# Matching a wanted maximum zone-centre phonon frequency without LO shift within crystals with the zinc-blende structure

This search goes through 12 crystals with the zinc-blende structure looking for a maximum zone-centre phonon frequency without LO shift of 229.70 cm⁻¹, within 20.00 cm⁻¹. We run LAK in VASP 6.6.1 on one candidate at a time. Earlier calculations already give the mean nearest-neighbour distance of each candidate, listed below.

| candidate | mean nearest-neighbour distance (Å) |
|---|---|
| GaAs | 2.493 |
| InSb | 2.899 |
| SnC | 2.208 |
| BAs | 2.091 |
| TaC | 2.100 |
| AlN | 1.897 |
| InAs | 2.691 |
| AlSb | 2.714 |
| ZnS | 2.368 |
| HgS | 2.618 |
| CdS | 2.587 |
| SiGe | 2.432 |

We lean on earlier results for crystals with the zinc-blende structure, in which a larger mean nearest-neighbour distance mostly goes together with a lower maximum zone-centre phonon frequency without LO shift.

We began with TaC, whose maximum zone-centre phonon frequency without LO shift comes out at 614.75 cm⁻¹. The value is too high, so we went for InAs, which has a larger mean nearest-neighbour distance of 2.691 Å. It gives 203.08 cm⁻¹. From the last two points, a straight line suggests a mean nearest-neighbour distance of about 2.653 Å. We picked HgS, the closest remaining candidate at 2.618 Å, and got 135.27 cm⁻¹. For HgS the result moved away from the target, which shows that the mean nearest-neighbour distance alone does not settle it. The search continues. To bring the value up to the target, we chose a crystal with a smaller mean nearest-neighbour distance, namely GaAs at 2.493 Å. The result is 259.44 cm⁻¹. Going by a linear estimate from the last two results, the target lies at a mean nearest-neighbour distance of about 2.523 Å. The best match left is CdS at 2.587 Å, giving 228.89 cm⁻¹. That matches the target of 229.70 cm⁻¹, so this crystal is our answer and the search is done.